### Search among crystals of space group P3_121 for a crystal with a given band gap

The aim is to find, among 10 crystals of space group P3_121, a crystal whose band gap is within 0.10 eV of 1.35 eV. Each candidate is calculated in turn with PBE in the unnamed code. Previously calculated volumes per atom of the candidates are given in the table below.

```
candidate  volume per atom (Å³)
Be2Ge                      13.4
GeO2                       14.4
RbH2                       41.2
Zn2S                       26.9
CsC2                       33.4
IrSi2Ge2                   17.0
HgO                        18.9
Mg2Cl                      24.5
CO2                         7.4
SnO2                       18.4
```

Earlier results for crystals of space group P3_121 show that those with a larger volume per atom mostly have a smaller band gap, which guides the choice.

1. We start with CO2, whose band gap comes out as 6.14 eV.
2. This is too high, so a crystal with a larger volume per atom follows: Zn2S (26.9 Å³), which gives 1.34 eV.

This crystal matches the target of 1.35 eV within tolerance and is the one sought, found after two runs.